For 10 sheets that contain oxygen, the question is which one has an effective hole mass of 3.32 mₑ, give or take 0.05 mₑ. The effective hole mass of each candidate is calculated in turn with rev-vdW-DF2 in VASP.

From earlier calculations, the candidates have the following values of the band gap.

```
candidate          form  band gap (eV)
CrClO      single layer          0.671
CdPb3O4        2 layers          1.322
MgSnO2     single layer          1.908
V2PbO6     single layer          2.204
BiIO       single layer          1.508
TiGeO3     single layer          1.847
MoO3       single layer          1.669
PtO2           3 layers          1.366
LiSbO2         3 layers          0.989
WMoO6      single layer          1.161
```

The choice of candidates follows a pattern seen in earlier results for sheets that contain oxygen: a larger band gap mostly comes with a larger effective hole mass.

A first calculation for BiIO yields an effective hole mass of 0.49 mₑ.

The result falls short of the target. Moving to a larger band gap, the next candidate is V2PbO6 (2.204 eV), which gives 3.29 mₑ.

The search ends here, since this crystal meets the target of 3.32 mₑ.